Search over strain along [0001] under uniaxial stress for a chosen mean nearest-neighbour distance in ScInN2 (R-3m)

The mean nearest-neighbour distance of ScInN2 (R-3m) is to be brought to 2.267 Å, within 0.001 Å, by adjusting the strain along [0001] under uniaxial stress. Each setting is calculated with r2SCAN using the unnamed code. Calculations are available only at the following settings: -4.5, -3, -1.5 and 0 %.

The search begins at -3 %, which gives 2.261 Å.

It is known that stretching a crystal usually moves its atoms apart. With the current value too low, the next run therefore uses -1.5 % and returns 2.267 Å.

As this falls within the tolerance, the search is complete.